### Finding the biaxial strain in the (0001) plane that gives NbInC2 (P6_3mc) the wanted mean nearest-neighbour distance

To find the biaxial strain in the (0001) plane that gives NbInC2 (P6_3mc) a mean nearest-neighbour distance of 2.042 Å (within 0.001 Å), I ran SIESTA with PBEsol at several settings. The calculations can only be done at -4.5, -3, -1.5 and 0 %, so those are the values to pick from.

The starting point was −1.5 %, which gave 2.050 Å. So far the value is too high. Since stretching a crystal usually moves its atoms apart, the next setting should be −4.5 %. It gives 2.035 Å. A straight line through the last two runs reaches the target at about −3.1 %. The nearest available setting is −3 %. It gave 2.042 Å. This lies within the tolerance of the target. The search took three runs.